Target: a formation energy of −0.7188 eV/atom, within 0.1000 eV/atom. Candidates: 9 crystals of four elements. Method: MACE-MPA-0 in MACE, one candidate at a time.

The table lists the volume per atom of each candidate from earlier calculations.

| candidate | volume per atom (Å³) |
|---|---|
| NaLuZr2O6 (Fm-3m) | 14.11 |
| LaSc2BiO6 (I-42m) | 13.45 |
| KTiBiO4 (P4/nmm) | 14.45 |
| In8SbAsP6 (Cm) | 28.03 |
| Ca2ZrSnO6 (P4/mmm) | 13.94 |
| MgZnHgS3 (P3m1) | 23.49 |
| InGe2Sb3Se8 (C222) | 26.28 |
| Zr2Pt2SiGe3 (Pmm2) | 17.39 |
| Ba2TaBiO6 (I4/m) | 16.32 |

Among crystals of four elements, a larger volume per atom mostly goes with a higher formation energy. Earlier results show this, and the search uses it.

1. First candidate: In8SbAsP6. Result: −0.2022 eV/atom.
2. Too high. We pick a candidate with a smaller volume per atom, InGe2Sb3Se8 (26.28 Å³). The result is −0.2042 eV/atom.
3. Above the target, so we move to a smaller volume per atom. MgZnHgS3 has 23.49 Å³ and gives −0.7640 eV/atom.

This crystal meets the target of −0.7188 eV/atom. The search ends here.